Screening crystals with the rock-salt structure for a given lattice parameter a

Calculations with AM05 in VASP 6.6.1 search 11 crystals with the rock-salt structure for a lattice parameter a of 5.4249 Å, within 0.0800 Å. One candidate is calculated at a time. The mean atomic mass of each candidate is already known. It is listed below.

| candidate | mean atomic mass (u) |
|---|---|
| YAs | 81.9 |
| SrS | 59.8 |
| YS | 60.5 |
| YP | 59.9 |
| BaSe | 108.2 |
| TlCl | 119.9 |
| TlBr | 142.1 |
| GaSb | 95.7 |
| MgS | 28.2 |
| ZrC | 51.6 |
| NbN | 53.5 |

Earlier results for crystals with the rock-salt structure show that those with a higher mean atomic mass mostly have a larger lattice parameter a. This trend guided the choice of candidates. The search starts with BaSe. The result is 6.5846 Å. This lies above the target. A lower mean atomic mass is needed. NbN has 53.5 u and gives 4.4058 Å. By a linear estimate, the target lies at a mean atomic mass of about 79.1 u. The nearest candidate left is YAs (81.9 u). It gives 5.7519 Å. The value is too high. The search moves to a lower mean atomic mass. YS, with 60.5 u, gives 5.4608 Å. The crystal meets the condition. The search took four runs.